### Strain along [100] under uniaxial stress required for a given band gap of Y3Sc2InN6 (P2/m)

This section determines the strain along [100] under uniaxial stress for which the band gap of Y3Sc2InN6 (P2/m) is 1.55 eV within 0.01 eV. All runs use HSEsol in VASP. All structures used here had previously been relaxed with PBEsol. Runs are available at -1.5, -0.75, 0, +0.75 and +1.5 % and at no intermediate or further settings.

The run at 0 % is the first and gives 1.49 eV. Too low a value was obtained. With only one run the direction is unknown, so a second one is done at −1.5 %. It gives 1.42 eV.

The straight line through the two most recent results crosses the target at about +1.29 %. At +1.5 %, the nearest setting available, the result is 1.55 eV. This meets the target within the tolerance. The search stops here, with three runs made in total.